The aim is to find, among 10 crystals of space group Ibam, one whose band gap is 2.551 eV to within 0.200 eV. Each candidate is calculated in turn with r2SCAN+rVV10, using VASP. Earlier calculations give the mean nearest-neighbour distance of each candidate, listed below.

```
candidate  mean nearest-neighbour distance (Å)
CdCl2                                     2.52
BeBr2                                     2.19
GeS2                                      2.23
SiTe2                                     2.53
SiSe2                                     2.28
BeCl2                                     2.03
SnS2                                      2.42
SiS2                                      2.13
SnSe2                                     2.55
GeSe2                                     2.37
```

Past results for crystals of space group Ibam point the way: a larger mean nearest-neighbour distance has mostly come with a smaller band gap, and the choice follows from that. We start with SnSe2, which gives a band gap of 1.541 eV. Too low a value calls for a smaller mean nearest-neighbour distance. The candidate SnS2, with 2.42 Å, is calculated next and gives 2.412 eV. So this is the one, and no further candidates need checking.